# A search for minimum direct gap among films with (010) faces

Target: a minimum direct gap of 2.9 eV, within 0.2 eV. Candidates: 8 films with (010) faces. Method: r2SCAN in the unnamed plane-wave code, one calculation per candidate.

Earlier calculations already give the mean nearest-neighbour distance of each candidate:

\begin{tabular}{lrrr}
\hline
candidate & crystal structure & film & mean nearest-neighbour distance (Å) \\
\hline
SrW2O6(010) & C2/m & 13.2 Å & 1.93 \\
Cd2HgSeS2(010) & Cm & 4.1 Å & 2.49 \\
Y2Sc3In5N10(010) & – & 8 Å, Y at the surface & 2.21 \\
LaTaO4(010) & P2/c & 11.3 Å & 1.98 \\
In3Sb2As(010) & Imm2 & 13.8 Å & 2.71 \\
SiO2(010) & Pna2\_1 & 17.8 Å & 1.60 \\
Li2O(010) & Pnma & 4.6 Å & 1.82 \\
Mg2CdSeS2(010) & Cmc2\_1 & 7.1 Å & 2.42 \\
\hline
\end{tabular}

In earlier results for films with (010) faces, a smaller minimum direct gap mostly came with a larger mean nearest-neighbour distance, so the mean nearest-neighbour distance serves as a guide.

The first candidate is In3Sb2As(010), with a minimum direct gap of 0.6 eV. Since the value falls short, we turn to Y2Sc3In5N10(010), with a smaller mean nearest-neighbour distance of 2.21 Å. The result is 0.2 eV. Here the rule of thumb fails: Y2Sc3In5N10(010) lands further from the target. Mean nearest-neighbour distance is clearly only part of the picture. The search continues. Since the value falls short, we turn to SiO2(010), with a smaller mean nearest-neighbour distance of 1.60 Å. The result is 4.6 eV. Using a linear estimate, a mean nearest-neighbour distance of about 1.84 Å should hit the target. The best match left is Li2O(010), with 1.82 Å, and its result is 2.9 eV. This is the crystal we were looking for, found after four runs.